For La2AlFeO6 (C2/m), the biaxial strain in the (001) plane is sought at which the volume per atom equals 11.940 Å³ to within 0.040 Å³. Each run uses PBE in Quantum ESPRESSO. Calculations are available only at -1.2, 0, +1.2 and +2.4 %.

At 0 %, the first run yields 11.871 Å³. So far the value is too low. The next setting, +1.2 %, is chosen on the side indicated by the fact that stretching a crystal usually gives it more volume, and it gives 12.060 Å³. The results for 0 % and +1.2 %, two neighbouring settings, lie on either side of 11.940 Å³ and both miss the tolerance. The best available setting is 0 %, giving 11.871 Å³. By linear interpolation, the target corresponds to approximately +0.4 %.